# The mean nearest-neighbour distance of Cd2Cu2N (P4/mmm) as a function of pressure: search for the target value

For Cd2Cu2N (P4/mmm), the pressure giving a mean nearest-neighbour distance of 2.2239 Å within 0.0020 Å is located with r2SCAN calculations in VASP 6.6.1. Results can be obtained at 0, 1.5, 3 and 6 GPa and at no intermediate or additional settings.

At 3 GPa, a value of 2.2089 Å is obtained. It is known that pressure usually brings the atoms closer together. With the current value too low, 1.5 GPa was therefore chosen next, and 2.2192 Å was obtained. Since the target has not yet been reached in this direction, 0 GPa is taken next, with the result 2.2316 Å. No setting meets the target. The target of 2.2239 Å lies between the results for the neighbouring settings 0 GPa and 1.5 GPa, but neither result is within the tolerance. The closest is 1.5 GPa, with 2.2192 Å. A straight-line interpolation between the two reaches the target at about 0.9 GPa.